Target density for Fe2NiRu (P4/mmm) through adjustment of the share of Ru replaced by Ir

We want to find the share of Ru replaced by Ir at which Fe2NiRu (P4/mmm) has a density of 11.2 g/cm³, give or take 0.1 g/cm³. The runs use SevenNet-l3i5 in SevenNet. Only the settings 0, 33.3, 66.7 and 100 % can be computed, and the search is restricted to these values.

A first run at 100 % yields 12.0 g/cm³. Because the first run already sat at the end of the range and came out too high, every remaining setting lies on one side of it. We therefore continued with 33.3 % and obtained 10.3 g/cm³.

From the last two runs, a linear estimate gives about 69 %. At 66.7 %, the nearest available setting, the result is 11.2 g/cm³. This is within the tolerance, so the search ends here.